### How to search crystals that contain magnesium for a target extinction coefficient at 589 nm

Which of these 11 crystals that contain magnesium has an extinction coefficient at 589 nm of 2.2, to within 0.1? To find out, we calculate the extinction coefficient at 589 nm for one candidate at a time, using r2SCAN in VASP 6.6.1.

The following table gives one value per candidate: its band gap, as found in earlier calculations.

```
candidate	band gap (eV)
Mg3ZnS4 (P-43m)	3.592
Mg2ZnAs2 (P3m1)	0.952
Mg3Cd5Si4 (P-43m)	0.000
Mg2PN3 (Cmc2_1)	4.356
MgSe (zinc blende)	3.338
Mg2HgAs2 (P3m1)	0.221
MgPbP2 (I-42d)	0.751
Mg2AsP7 (P1)	0.668
CsMg4AsN2 (P4/mmm)	0.855
Mg2Ag4GeSnSe8 (C2)	0.839
MgBe3Ge4P8 (C2)	1.272
```

Let us use what is already known about crystals that contain magnesium. For these crystals, earlier results show that a larger band gap mostly comes with a lower extinction coefficient at 589 nm, and this helps us decide which candidate to try.

1. Our first choice is CsMg4AsN2, and the calculation gives 0.1.
2. Too low, so next comes Mg3Cd5Si4 with a smaller band gap of 0.000 eV, giving 2.2.

That is within the tolerance, which means we have found the crystal we wanted.